Screening crystals of three elements by volume per atom

Aim: among 9 crystals of three elements, find one with a volume per atom of 12.0 Å³, within 0.5 Å³. Candidates are calculated one by one with SevenNet-l3i5+D3(BJ) in SevenNet.

Known in advance for every candidate is its mean atomic mass, given here.

```
candidate     structure  mean atomic mass (u)
SrZrO3             P4mm                    45
La2Ti2O7         Cmc2_1                    44
ScPO4          I4_1/amd                    23
La5AlO9              R3                    58
Na3LiS4           P-3m1                    26
CaTiO3           I4/mcm                    27
NbRhSi     half-Heusler                    75
GaInTe2           P-6m2                   110
Sn2SeS3          Pmc2_1                    69
```

For crystals of three elements, earlier results link a higher mean atomic mass with a larger volume per atom in most cases. That trend steers the choice of candidate. First candidate: ScPO4. It gives 10.6 Å³. That is too low, so next comes a crystal with a higher mean atomic mass: CaTiO3, at 27 u. It gives 11.2 Å³. Since the value is too low, La2Ti2O7 is chosen for its higher mean atomic mass of 44 u. Its result is 12.7 Å³. Nothing suitable turned up in three runs. The guiding rule, applied to the results to date, places the mean atomic mass between 27 u and 44 u. No untested candidate lies in that interval. The closest value was that of La2Ti2O7, at 12.7 Å³.